## Looking through crystals of four elements for a given effective electron mass

Among 8 crystals of four elements, which one has an effective electron mass of 2.031 mₑ to within 0.060 mₑ? We calculate the effective electron mass with vdW-DF-C09 in SIESTA, taking one candidate at a time. The geometries entering these calculations come from an earlier relaxation with rev-vdW-DF2. The table below lists the band gap of each candidate, as known from earlier calculations.

```
candidate	structure	band gap (eV)
TaSn2BiO6	Pmm2	1.520
Sr2TaBiO6	Pmm2	1.740
W2Mo2TeSe7	P3m1	0.605
GeSnBi4Te8	C2/m	0.433
Ca2TaBiO6	Pmm2	1.536
GaB3P2N2	R3m	0.693
WMo3Te5Se3	P3m1	0.351
Ba2TaBiO6	Pmm2	1.838
```

Earlier results for crystals of four elements show that those with a larger band gap mostly have a larger effective electron mass. We use this to guide the choice among the candidates.

Our first calculation is for Sr2TaBiO6, and the result is 2.268 mₑ. To bring the value down, the next candidate is TaSn2BiO6, with a smaller band gap, namely 1.520 eV. Its result is 0.577 mₑ. This is too low, so the next candidate should have a larger band gap. We take Ca2TaBiO6, with a band gap of 1.536 eV, and obtain 2.027 mₑ. This value lies within the tolerance of the target, so this crystal is the one we were looking for.